Search over biaxial strain in the (11-20) plane for a chosen strain normal to the plane of In5As3P2 (R3m)

The target was a strain normal to the plane of 1.5 % for In5As3P2 (R3m), within 0.2 %, reached by varying the biaxial strain in the (11-20) plane. The calculations used GFN1-xTB in tblite. Runs were possible only at -1.5, -0.75, +0.75 and +1.5 %.

Run 1 was made at +0.75 % and gave -0.7 %. The value so far was too low. Since a crystal that is stretched in a plane usually gets thinner across it, the next run used -0.75 %, which gave 0.8 %.

A straight line through the last two runs reached the target at about -1.45 %. The nearest available setting, -1.5 %, gave 1.6 %. This was close enough to 1.5 % to end the search. In total it took three runs.